The aim was to find the share of Si replaced by Ge at which the mean nearest-neighbour distance of Si5SnC6 (Cm) reached 1.9590 Å, within 0.0050 Å. This was answered with PBEsol calculations in GPAW. Only the settings 0, 20, 60, 80 and 100 % were available for the runs.

At 100 %, the first run gave 1.9898 Å. With the first run already at the end of the available settings and its result too high, only one side was left to search. The run at 60 % followed and gave 1.9348 Å. A linear estimate from the last two runs put the target at about 78 %. The run was made at 80 %, the nearest available, and gave 1.9602 Å. The result fell within the tolerance, and no further runs were needed.